Adjustment of strain along [001] under uniaxial stress to obtain a given uniaxial stress in V6SiGe (Pm-3)

Calculations with PBE in Quantum ESPRESSO are used to identify the strain along [001] under uniaxial stress that brings the uniaxial stress of V6SiGe (Pm-3) to -3.78 GPa, within 0.60 GPa. Calculations can be performed only at the following settings: -2.4, -1.2, +1.2 and +2.4 %.

The starting point is +2.4 %, which gives 4.43 GPa.

It is known that more stretching needs more tensile stress. As the value at this stage is too high, the search proceeds to -1.2 %, which gives -2.35 GPa.

According to a linear estimate from the last two runs, the target lies at about -2.0 %. The calculation is carried out at -2.4 %, the nearest available setting, and produces -5.30 GPa.

The settings -2.4 % and -1.2 % are adjacent among those available, and the target of -3.78 GPa lies between their results, yet neither result falls within the tolerance. The closer of the two is -1.2 %, with -2.35 GPa. Linear interpolation between the two results places the target at about -1.8 %.